## Selecting from crystals that contain tungsten by formation energy

Here the question is which of 9 crystals that contain tungsten reaches a formation energy of -0.754 eV/atom, within 0.020 eV/atom. The candidates are calculated with r2SCAN+D3(BJ) in VASP, one at a time. The table below gives the known mean atomic mass of each candidate.

| candidate | mean atomic mass (u) |
|---|---|
| WMo3SeS7 (Cm) | 64.6 |
| WMoS6 (P4cc) | 59.0 |
| VWS4 (Cm) | 60.5 |
| W4Se5S3 (Cm) | 102.2 |
| PtWTe4 (P2_1/m) | 148.2 |
| WMoTeSe3 (C2/m) | 107.4 |
| Nb3WTeSe4S3 (Cm) | 83.5 |
| TaWSe2S2 (P3m1) | 97.8 |
| TaNbW2Se3S5 (Pm) | 86.6 |

Earlier results for crystals that contain tungsten show that those with a higher mean atomic mass mostly have a higher formation energy, and this guides the choice of candidates. The first candidate is TaNbW2Se3S5, with a formation energy of -0.984 eV/atom. That is too low, so the next candidate should have a higher mean atomic mass: WMoTeSe3, at 107.4 u. It gives -0.552 eV/atom. Joining the last two results with a straight line points to a mean atomic mass near 97.7 u. The closest remaining candidate is TaWSe2S2, at 97.8 u, which yields -0.907 eV/atom. A straight line through the last two results puts the target at a mean atomic mass of about 101.9 u. Of the remaining candidates, W4Se5S3 comes nearest, with 102.2 u, and gives -0.748 eV/atom. Since the result lies within the tolerance of the target, this is the crystal we were searching for.